## Candidates for a given effective electron mass from crystals that contain bismuth

This search covers 11 crystals that contain bismuth. The target is an effective electron mass of 0.278 mₑ, within 0.030 mₑ. PBEsol calculations in GPAW are run for one candidate at a time. All calculations start from structures that PBE had already relaxed.

The candidates and their band gaps, known from earlier calculations, are shown in the table below.

```
candidate,band gap (eV)
ScAlBi2O6 (P-6m2),1.15
ScGaBi2O6 (R3),2.91
AlGaBi2O6 (R-3),2.50
Al3BiAs2O12 (C2),1.81
GaIn2BiSe6 (R3),0.65
ScAlBi2O6 (R3),2.87
BaSrMg4Bi4 (P-3m1),0.42
LaAl2BiO6 (R32),2.57
KBiO3 (R-3),1.22
Rb3BiSbCl9 (P3m1),2.66
KLi6BiO6 (R-3m),1.52
```

The choice of candidates follows a trend seen in earlier results for crystals that contain bismuth. In these, a larger band gap usually comes with a larger effective electron mass.

The calculation for GaIn2BiSe6 comes first. It yields 0.225 mₑ.

The result falls short of the target. So we choose ScAlBi2O6 (P-6m2), whose band gap is larger at 1.15 eV. Its result is 0.292 mₑ.

This crystal meets the requirement. The search ends after two runs.